Finding the pressure that gives KNa2CuO2 (I4mm) a chosen lattice parameter c

We want the pressure at which KNa2CuO2 (I4mm) has a lattice parameter c of 8.7507 Å, give or take 0.0500 Å, and find it with PET-OMat-S+D3(BJ) in UPET. Any answer must be taken from the settings that can actually be run, which are 0, 4, 8 and 12 GPa.

We start at 0 GPa, which gives 10.4609 Å.

As pressure usually shortens the lattice parameters, and the result so far is too high, 4 GPa is tried next. It yields 8.8695 Å.

Right direction, not far enough: the next run goes on to 12 GPa and gives 8.5991 Å.

The linear estimate based on the last two results is about 7.5 GPa, so the next run is at 8 GPa, the nearest available setting. It gives 8.7160 Å.

This meets the target of 8.7507 Å within the tolerance, so no further runs are needed.